Strain along [110] under uniaxial stress required for a given mean nearest-neighbour distance of BeTe (zinc blende)

The strain along [110] under uniaxial stress is sought at which BeTe (zinc blende) has a mean nearest-neighbour distance of 2.4080 Å, with a tolerance of 0.0010 Å. Calculations with PBEsol in Quantum ESPRESSO decide the question. Only the settings -2.4, -1.2, 0, +1.2 and +2.4 % can be computed.

Run 1: at 0 %, result 2.4279 Å. Present result: too high. Relevant relation: stretching a crystal usually moves its atoms apart. Next setting: -1.2 %. Result at -1.2 %: 2.4177 Å. The linear estimate based on the last two runs is -2.3 %. At -2.4 %, the nearest setting available, the result is 2.4078 Å. With this result the target of 2.4080 Å is reached within the tolerance, and the search stops.